This section finds the strain along [010] under uniaxial stress at which the uniaxial stress of TiNbSi2Ge2 (F222) comes to 4.0 GPa, within 0.4 GPa, using calculations with PET-MAD-S 1.6 in UPET 0.3.1. Calculations are available only at -2, -1, +1 and +2 %.

Starting at -1 %, the result is -2.3 GPa. The value found up to this point is too low. More stretching needs more tensile stress, so the search moves to +2 %, where the result is 3.8 GPa. Since the value is now within the tolerance, no further runs are needed. The search took two runs in all.